Runs with r2SCAN in VASP determine the thickness of a hydrogen-capped film with (10-10) faces at which SiC (wurtzite) has a band gap of 3.85 eV, within 0.04 eV. Only the settings 5.3, 8, 10.7 and 13.3 Å are available for this search.

Starting at 10.7 Å, the calculation gives 3.13 eV.

The value is too low, and a single run gives no direction, so the next run uses 13.3 Å. It yields 2.99 eV.

The value moved away from the target. A run on the other side, at 5.3 Å, gives 3.86 eV.

This result is close enough to 3.85 eV, and the search ends after three runs.